Adjusting the pressure until RuPbP2 (R3m) has the required lattice parameter a

Goal: find the pressure at which RuPbP2 (R3m) has a lattice parameter a of 3.8693 Å (±0.0030 Å). All runs used PET-OMat-S in UPET. Runs are only available at 0, 2, 4, 6 and 8 GPa.

Starting at 0 GPa: 3.9097 Å.

The value is too high, and since pressure usually shortens the lattice parameters, the next run uses 4 GPa. It gives 3.8708 Å.

Close enough to 3.8693 Å, so that ends the search after two runs.